# Tuning the density of Ti4CN3 (C2/m) by biaxial strain in the (001) plane

At which biaxial strain in the (001) plane does the density of Ti4CN3 (C2/m) reach 5.511 g/cm³, within 0.010 g/cm³? GFN1-xTB calculations in tblite 0.8.0 answer this. Runs can be done only at -1.2, 0, +1.2 and +2.4 %.

The first run, at 0 %, gives 5.440 g/cm³. The current result is too low. Because stretching a crystal usually lowers its density, the step goes to -1.2 %. It gives 5.513 g/cm³. At -1.2 % the result, 5.513 g/cm³, is close enough to 5.511 g/cm³. The search took two runs. For exactly 5.511 g/cm³, interpolation between the runs suggests about -1.17 %.